We want to find the share of Si replaced by Ge at which Si (diamond) has a mean nearest-neighbour distance of 2.3508 Å, give or take 0.0040 Å. To get there, we run Tersoff in LAMMPS. The runs are limited to 0, 25, 62.5 and 87.5 %, with nothing in between.

First try: 62.5 %, which gives 2.4076 Å. We're over the target. To see which way things go, we try 25 %, and that gives 2.3670 Å. From a straight line through the last two runs, the target should be around 10 %. We run at 0 %, the nearest available setting, and get 2.3522 Å. That lands inside the tolerance around the target of 2.3508 Å, so we stop.